I looked for the biaxial strain in the (0001) plane at which Pb4Te3Se (R-3m) has a mean nearest-neighbour distance of 3.145 Å, within 0.002 Å. The runs used LDA in VASP 6.6.1. The calculations can only be done at -2.4, -1.2, 0, +1.2 and +2.4 %, so those are the values to pick from.

I started at 0 %. That gave 3.134 Å. The value is too low. From physics, stretching a crystal usually moves its atoms apart. So the next run uses +1.2 %. The result is 3.145 Å. This lies within the tolerance of the target. The search took two runs.